### Finding the thickness of a film with (10-10) faces that gives LiCl (wurtzite) a chosen ionisation energy

The task is to find the thickness of a film with (10-10) faces that brings the ionisation energy of LiCl (wurtzite) to 7.481 eV, within 0.006 eV. Each run is a PBE calculation in VASP 6.6.1. Only the settings 3.4, 6.8, 10.2 and 13.6 Å are open to us.

The first run, at 3.4 Å, gives 7.614 eV. The first run used an extreme setting. Its value is too high. Only settings on one side remain. The next run uses 6.8 Å. It gives 7.564 eV. The value moved toward the target but did not reach it. We continue to 10.2 Å, which gives 7.494 eV. Right direction, not yet far enough. The run at 13.6 Å yields 7.478 eV. This meets the target within the tolerance. The search took four runs.

The table lists every run described above, in the order in which it was made.

```
thickness (Å)  ionisation energy (eV)
3.4                             7.614
6.8                             7.564
10.2                            7.494
13.6                            7.478
```